At which pressure does the mean nearest-neighbour distance of YAlO3 (cubic perovskite) come to 1.986 Å, within 0.001 Å? To answer this, r2SCAN calculations are run in VASP 6.6.1 at several settings. Runs are available only at the following settings: 0, 2.5, 5 and 7.5 GPa.

The search starts at 0 GPa, where the result is 1.993 Å. So far the value is too high. It is known that pressure usually brings the atoms closer together, and this points to 2.5 GPa as the next setting. The run there returns 1.986 Å. This result is within the tolerance, so the search ends here.